The goal is to find the biaxial strain in the (001) plane at which the mean nearest-neighbour distance of CdSn3S4 (Pm-3m) comes to 2.7575 Å, give or take 0.0030 Å. The tool for this is PBEsol, run in Quantum ESPRESSO 7.5. Runs were possible at a fixed set of values, namely -2.4, -1.6, -0.8 and 0 %.

A first run at -0.8 % returns 2.8022 Å.
The result is too high. Basic physics says that stretching a crystal usually moves its atoms apart. This makes -1.6 % the sensible next setting. It returns 2.7796 Å.
A straight line through the last two runs reaches the target at about -2.38 %. The nearest available setting is -2.4 %, which gives 2.7570 Å.
It lies within the tolerance of the target. No further run is needed.